**The biaxial strain in its plane at which GaIn3Te4 (single layer) reaches a chosen minimum direct gap**

We look for the biaxial strain in its plane that brings the minimum direct gap of GaIn3Te4 (single layer) to 1.23 eV, allowing a deviation of 0.03 eV. The runs are LDA calculations carried out in VASP 6.6.1. The crystal structures had been relaxed beforehand with a different method, PBE. Here the available settings are 0, +1.5, +3 and +4.5 %, and results exist for no others.

The first run, at +4.5 %, gives 0.67 eV. We started at one end of the available settings, and the value there is too low. Only the settings on the opposite side can help, so the next run uses +1.5 % and yields 1.02 eV. A straight line through the last two runs reaches the target at about -0.3 %. The nearest available setting is 0 %, which gives 1.24 eV. The result agrees with 1.23 eV to within the tolerance, and no further runs are needed.